Among 13 crystals of two elements, we look for a longitudinal speed of sound of 4.81 km/s, within 0.10 km/s. The longitudinal speed of sound of each candidate is calculated in turn, with r2SCAN in GPAW 26.7.0. Here are the candidates together with their known mean atomic mass.

| candidate | structure | mean atomic mass (u) |
|---|---|---|
| TaFe | CsCl type | 118.40 |
| CoSi | P2_13 | 43.51 |
| GaRu3 | Cu3Au type | 93.23 |
| ZrZn2 | cubic Laves | 73.99 |
| InAs | rock salt | 94.87 |
| SiC | P3m1 | 20.05 |
| TaCu | P4/mmm | 122.25 |
| Li2Se | antifluorite | 30.95 |
| SiGe | P3m1 | 50.36 |
| NbSi2 | I4/mmm | 49.69 |
| GaAs | rock salt | 72.32 |
| PdS | P4_2/mmc | 69.24 |
| LaS | rock salt | 85.48 |

Among crystals of two elements, a higher mean atomic mass has mostly gone with a lower longitudinal speed of sound in earlier results. This tells us where to look first.

1. We start with TaCu. Its longitudinal speed of sound is 4.40 km/s.
2. We fell short, so next comes TaFe, whose mean atomic mass of 118.40 u is lower. Its result is 4.82 km/s.

This crystal is the one we were looking for, since its result lies within the tolerance of the target.